# Picking a crystal from films that contain gallium by its ionisation energy

Target: an ionisation energy of 5.65 eV, with a tolerance of 0.05 eV. Candidates: 13 films that contain gallium. Each is calculated in turn with PBE+D3(BJ) in VASP. Structural relaxation was done beforehand, with PBE. Earlier calculations give the following values of band gap for the candidates:

```
candidate         crystal structure    film  band gap (eV)
GaAlAs2(11-20)                  R3m  10.2 Å           0.83
AgGaS2(110)                   I-42d   4.1 Å           2.44
Al2GaInP4(010)                   Cm   9.9 Å           1.13
GaN(10-10)                 wurtzite  11.2 Å           1.46
AlGaPN(11-20)                   R3m   8.7 Å           0.27
Al2GaAs3(100)                  Imm2   6.1 Å           0.35
Al2Ga2InAs5(010)                 Cm   4.1 Å           1.72
GaSb(110)               zinc blende   8.8 Å           0.51
NaGaSe2(101)                 I4/mcm   7.4 Å           1.93
Ca4LiGaAs4(010)                  Cm   8.5 Å           0.46
AlGa2As3(11-20)                P3m1  10.2 Å           0.83
GaInSb2(11-20)                  R3m  11.4 Å           0.46
GaAlN2(010)                      Cm   7.9 Å           2.07
```

For films that contain gallium, earlier results show that the ionisation energy is mostly higher where the band gap is larger. We let this guide the search.

The first candidate is GaAlAs2(11-20), with an ionisation energy of 5.13 eV. Because the result is too low, GaN(10-10) is calculated next. Its band gap of 1.46 eV is larger, and it yields 5.67 eV. That matches the target within the tolerance. This crystal is the one we were looking for.